At which biaxial strain in the (001) plane does the band gap of Li2CdSiO4 (C2/m) reach 2.344 eV, within 0.009 eV? Calculations with PBEsol in VASP are used to find out. Runs can be done only at -2.4, -1.2, 0, +1.2 and +2.4 %, and at no other settings.

First up is −1.2 %, giving 2.231 eV. This is too low, and the right direction is not yet known. At 0 %, the second run gives 2.280 eV.

Using a straight line through the two latest runs, the estimate is about +1.6 %. The nearest setting available is +1.2 %. Result: 2.317 eV. The last two runs, joined by a straight line, suggest about +2.1 %. At +2.4 %, the nearest setting on offer, the result is 2.346 eV. This is close enough to 2.344 eV, and the search ends.